# Tuning the Young's modulus of Rh (fcc) by pressure

Goal: find the pressure that brings the Young's modulus of Rh (fcc) to 513 GPa, give or take 7 GPa. Method: PET-OMAD-S, code: UPET. The setup allows runs at 0, 5, 10, 15 and 20 GPa and at nothing in between.

Our first setting is 0 GPa. It gives 439 GPa. Because the first run already used an extreme setting and its value was too low, the search can only move in one direction. We tried 10 GPa next, which gives 514 GPa. That is close enough to 513 GPa to count, so the search ends after two runs.